Among 12 crystals that contain chlorine, we look for a mean nearest-neighbour distance of 3.2678 Å, allowing 0.0200 Å. Candidates are calculated one after another with r2SCAN in VASP. We list the known mean atomic mass for each candidate here.

```
candidate        structure  mean atomic mass (u)
KCl              rock salt                    37
In2BrCl               Amm2                    86
K2WBr5Cl              I4mm                    77
InCl             CsCl type                    75
KLiSn4Cl10            I422                    55
Li4ICl3              Pm-3m                    33
La10Sn6ICl           P-31m                   126
K2SeBr3Cl3             R3m                    56
CsSnICl2            P4/mmm                    90
Cs3RbLi2In2Cl12        R3m                    58
Rb2AgBiCl6           Fm-3m                    70
CsAsCl4               Cmmm                    58
```

In earlier results for crystals that contain chlorine, candidates with a higher mean atomic mass were mostly those with a larger mean nearest-neighbour distance. This informs which one we try next.

The first candidate is In2BrCl, with a mean nearest-neighbour distance of 2.8953 Å. The result is below the target. Next is La10Sn6ICl, with a higher mean atomic mass of 126 u, giving 3.2755 Å. La10Sn6ICl meets the target with 3.2755 Å, after two runs.